## Searching crystals that contain gallium for a given shear modulus

Which of 11 crystals that contain gallium has a shear modulus of 115.8 GPa? A deviation of up to 2.0 GPa is accepted. The shear modulus is computed with PET-OMat-S in UPET, for one crystal after another. For each candidate, the mean nearest-neighbour distance is already known from earlier calculations. The table shows these values.

```
candidate	structure	mean nearest-neighbour distance (Å)
Ga5InSb2AsP3	Pm	2.46
Al3Ga2InP6	Cm	2.39
Ga2InBSb4	P3m1	2.57
GaIn6SbAs6	R3m	2.65
GaIn2SbAs2	Imm2	2.59
GaIn2AsN2	P3m1	2.23
AlGaIn2O6	P-6m2	1.98
TiGaSb	Fdd2	2.77
GaAlN2	P-4m2	1.92
Al4GaBAs6	Cm	2.35
Ga2In2AsP3	Amm2	2.46
```

Earlier results cover crystals that contain gallium. They show that a larger mean nearest-neighbour distance mostly comes with a lower shear modulus. The workflow uses this to pick candidates. Candidate one is Ga5InSb2AsP3. It yields 35.6 GPa. The value falls short of the target. A crystal with a smaller mean nearest-neighbour distance is chosen next: AlGaIn2O6, at 1.98 Å. It gives 80.1 GPa. The result lies below the target. The search moves to a smaller mean nearest-neighbour distance. The next candidate is GaAlN2, with 1.92 Å. It yields 115.2 GPa. This is the crystal the search was looking for. It was found after three runs.